The question addressed here is at which biaxial strain in the (001) plane the density of ZnSiO3 (Cm) reaches 4.784 g/cm³, within 0.020 g/cm³, and it is answered by rigid-ion Morse calculations in LAMMPS 22 Jul 2025. Calculations are available only at -2, -1, 0, +1 and +2 %, so the answer can be given only in terms of these settings.

The first run, at 0 %, gives 4.681 g/cm³. The value obtained so far is too low, and since stretching a crystal usually lowers its density, the next run was placed at −2 %, which gave 4.828 g/cm³. A straight line through the last two runs reaches the target at about −1.4 %. The nearest available setting is −1 %, which gives 4.753 g/cm³. The search ends without a setting that meets the tolerance. The target of 4.784 g/cm³ lies between the results at the neighbouring settings −2 % and −1 %, yet neither comes close enough, the nearer being −1 % with 4.753 g/cm³. A straight line between the two results would reach the target at about −1.4 %.

The table below summarises these runs, each listed in its place in the sequence of the work.

```
strain (%),density (g/cm³)
0,4.681
-2,4.828
-1,4.753
```